Finding the strain along [010] under uniaxial stress that gives Rb2Se3 (Cmc2_1) a chosen minimum direct gap

This section asks what strain along [010] under uniaxial stress brings the minimum direct gap of Rb2Se3 (Cmc2_1) to 0.825 eV. A tolerance of 0.004 eV applies, and the calculations use PBEsol in GPAW. The accessible settings are limited to -2.25, -1.5, -0.75 and 0 %.

Starting at 0 %, the calculation returns 0.882 eV. The first run used an extreme setting, and its value was too high. Only settings on one side therefore remain. The next run uses -1.5 %. It gives 0.825 eV. This result is within the tolerance. No further run is needed.